Selecting from point defects in crystals that contain selenium by change in volume per atom

Using vdW-DF3-opt1 in Quantum ESPRESSO 7.5, the change in volume per atom is calculated candidate by candidate until one of the 10 point defects in crystals that contain selenium comes within 0.20 % of 0.94 %.

Each candidate's distance to the site's neighbours comes from earlier calculations and is shown in the following table.

```
candidate   crystal structure                      defect  mean distance to neighbours (Å)
MgSe                 wurtzite                     6.25% S                           2.4666
PbSe                rock salt  Ru-doped, cell of 54 atoms                           2.5823
Ga2TeSe2               I4_1md  Sn-doped, cell of 40 atoms                           2.8004
ZnHg3Se2S2               Pmm2  As-doped, cell of 32 atoms                           2.5122
InSe                 P6_3/mmc  Na-doped, cell of 32 atoms                           3.0573
InCuSe2                 I-42d  Pt-doped, cell of 32 atoms                           2.4675
BeSe              zinc blende                     12.5% I                           2.6087
TiSe5                    Cmcm                      10% Bi                           2.9296
TiSe2               CdI2 type  Te-doped, cell of 27 atoms                           2.7118
Bi2SeO2                I4/mmm  In-doped, cell of 25 atoms                           2.2502
```

Within point defects in crystals that contain selenium, earlier results point to a larger change in volume per atom for those with a larger distance to the site's neighbours, in most cases. This serves as a guide in the search.

First in line is TiSe5 with 10% Bi, with a change in volume per atom of 1.54 %. The result exceeds the target. Moving to a smaller distance to the site's neighbours, the next candidate is Sn-doped Ga2TeSe2 (2.8004 Å), which gives 0.82 %. Here the search is complete. This is the crystal that matches 0.94 %.